Tuning the strain normal to the plane of PdPt3Si4 (Pm) through the biaxial strain in the (010) plane

To find the biaxial strain in the (010) plane at which PdPt3Si4 (Pm) attains a strain normal to the plane of 2.610 %, within 0.200 %, we performed a series of PBEsol calculations with VASP 6.6.1. Since runs are possible only at -2, -1, +1 and +2 %, the answer is restricted to these values.

Starting at +2 %, we obtain -2.367 %. It is known that a crystal that is stretched in a plane usually gets thinner across it. As the current result was too low, this pointed to -1 % as the next setting, and the run there gave 1.308 %. From a linear estimate through the previous two runs, the target should lie at about -2.1 %. The closest setting that can be used is -2 %, and it gives 2.555 %. This value lies within the tolerance, so the search was complete after three runs.

A complete record of the runs discussed above is given in the table that follows, in the order of their execution.

| strain (%) | normal strain (%) |
|---|---|
| 2 | -2.367 |
| -1 | 1.308 |
| -2 | 2.555 |